LiZnP (half-Heusler): the share of P replaced by As is sought at which the lattice parameter a equals 5.95 Å within 0.01 Å. Runs use PBE in VASP. The available settings are limited to 0, 25, 50, 75 and 100 %.

At 25 % the result is 5.80 Å. The value is too low, and one run does not show the direction. A second run at 75 % gives 5.92 Å. Right direction, too short a step. The next run, at 100 %, gives 5.97 Å. No setting meets the tolerance. The target 5.95 Å lies between the results of the neighbouring settings 75 % and 100 %, but neither is close enough. The closest is 100 %, at 5.97 Å. Linear interpolation between the two reaches the target at about 90 %.